Which of the crystals that contain sulfur reaches the wanted minimum direct gap

We search 13 crystals that contain sulfur for a minimum direct gap of 2.32 eV within 0.06 eV, running HSE06 in VASP for one candidate after another. Structure relaxation was done earlier, with PBE.

The mean atomic mass of each candidate is already known:

```
candidate             mean atomic mass (u)
PbAs2S4 (Pnma)                       69.33
Tl2SnAs2S6 (P-3)                     79.06
OsS2 (Pa-3)                          84.78
GaAgSeS (I2_12_12_1)                 72.16
Sb2Te2S (C2/m)                      106.16
ZnGaS2Cl (P2/m)                      46.93
CdPbTeS (R3m)                       119.82
Mg4TeSeS2 (P3m1)                     45.99
Zn5TeS4 (I-4m2)                      58.27
BaSrHf2S6 (P-6m2)                    77.43
Mg4Se3S (Pm-3m)                      45.77
Ag3PS4 (I-42m)                       60.35
Zn2Cd2SeS3 (Pm)                      66.34
```

Previous results for crystals that contain sulfur show mean atomic mass and minimum direct gap moving in opposite directions in most cases, with a higher mean atomic mass usually paired with a smaller minimum direct gap. This guides the selection.

Starting with BaSrHf2S6, we obtain a minimum direct gap of 0.81 eV. The result is below the target. We move to a lower mean atomic mass and try Mg4Se3S (45.77 u), which gives 2.76 eV. From a linear estimate, the target lies at a mean atomic mass of about 52.91 u. Among the candidates left, Zn5TeS4 is closest with 58.27 u, giving 2.11 eV. Too low. The next candidate, ZnGaS2Cl, has a lower mean atomic mass of 46.93 u and gives 1.91 eV. This runs against the rule of thumb. The result for ZnGaS2Cl lies further from the target, so the mean atomic mass does not tell the whole story. Since the value is too low, we choose Mg4TeSeS2, whose mean atomic mass is lower at 45.99 u. The result is 2.27 eV. It is the crystal that was looked for, found after five runs.